# Finding the pressure that gives NbW2CN2 (P3m1) a chosen mean nearest-neighbour distance

For NbW2CN2 (P3m1), we search for the pressure that gives a mean nearest-neighbour distance of 1.958 Å, within 0.001 Å, using r2SCAN as implemented in VASP. We compute this quantity only at 0, 2, 4 and 8 GPa.

The first run, at 0 GPa, gives 1.965 Å.

The value so far is too high. Since pressure usually brings the atoms closer together, the next run uses 2 GPa, which gives 1.962 Å.

The straight line through the two most recent points crosses the target at roughly 4.7 GPa. Running at 4 GPa, as close as the settings allow, gives 1.958 Å.

This result lies within the tolerance, and the search ends.

For reference, the table below gives each run in chronological order.

```
pressure (GPa)  mean nearest-neighbour distance (Å)
0                                             1.965
2                                             1.962
4                                             1.958
```